### A crystal with the wanted minimum direct gap among crystals of two elements

Here is the search for a minimum direct gap of 0.343 eV, within 0.050 eV, among 9 crystals of two elements. Each candidate was calculated in turn with rVV10 in the unnamed plane-wave code. For guidance I had the mean atomic mass of all candidates already, as in this table.

```
candidate  structure  mean atomic mass (u)
Tl2O            R-3m                 141.6
PbS        rock salt                 119.6
SbSe2           C2/m                  93.2
CI4             C2/c                 103.9
AlN          WC type                  20.5
PbSe       rock salt                 143.1
SiS2       CdI2 type                  30.7
PbTe       rock salt                 167.4
MoO3          P2_1/c                  36.0
```

To choose, I relied on what earlier results show for crystals of two elements: where the mean atomic mass is higher, the minimum direct gap is mostly smaller.

Tl2O came first and gave 0.436 eV.

That is too high, so the next candidate needed a higher mean atomic mass: PbSe, with 143.1 u. It gave 0.362 eV.

This one fits, and the search ended after two runs.